Target volume per atom of HfTiSi4 (Amm2): scan over strain along [001] under uniaxial stress

The question was at which strain along [001] under uniaxial stress the volume per atom of HfTiSi4 (Amm2) would come to 15.41 Å³, with a tolerance of 0.01 Å³. Calculations with PBE in GPAW were used to answer it. The available settings were -1.5, -1, -0.5 and 0 %, and no runs were made at other values.

We started at 0 %, which gave 15.46 Å³. The next setting followed from physics: stretching a crystal usually gives it more volume. As the value was too high, we ran −1 %, which gave 15.37 Å³. The last two runs, joined by a straight line, pointed to about −0.56 %. The next run was therefore made at −0.5 %, the nearest available setting, and gave 15.42 Å³. This was within the tolerance, and the search ended there.